Which of 10 crystals of space group I-4m2 has a formation energy of −0.2478 eV/atom, within 0.0200 eV/atom? We calculated the formation energy for one candidate at a time with MACE-MPA-0 in MACE 0.3.16.

Previous calculations provide the volume per atom for every candidate, listed below.

| candidate | volume per atom (Å³) |
|---|---|
| LaFePtSn2 | 22.6 |
| Zr2Mo2CN | 14.1 |
| ScAlIn2N4 | 11.6 |
| BaCoPdAs2 | 21.8 |
| HfTiSiGeO8 | 10.9 |
| NbAl2Ir | 15.5 |
| GeBi2Te4 | 33.9 |
| In2CuSbSe2 | 28.9 |
| Al2GaAs2P | 22.5 |
| HfCoPtSi2 | 14.6 |

Going by earlier results for crystals of space group I-4m2, candidates with a larger volume per atom should mostly have a higher formation energy, so the choice is made on that basis. First up is NbAl2Ir: its formation energy comes out at −0.4884 eV/atom. That is too low, so next is a crystal with a larger volume per atom: Al2GaAs2P, at 22.5 Å³. It gives −0.4797 eV/atom. The result is below the target, so we moved to LaFePtSn2, whose volume per atom is larger at 22.6 Å³. It gives −0.4748 eV/atom. The value is too low, so the next candidate, In2CuSbSe2, has a larger volume per atom (28.9 Å³). It yields −0.3145 eV/atom. From the last two runs, a linear estimate points to a volume per atom of about 31.5 Å³. GeBi2Te4, with 33.9 Å³, is closest among the rest and yields −0.1079 eV/atom. No crystal was found. On the evidence gathered and the rule steering the search, the volume per atom ought to lie between 28.9 Å³ and 33.9 Å³, and no untried candidate has a volume per atom in that range. The best result was In2CuSbSe2's, at −0.3145 eV/atom.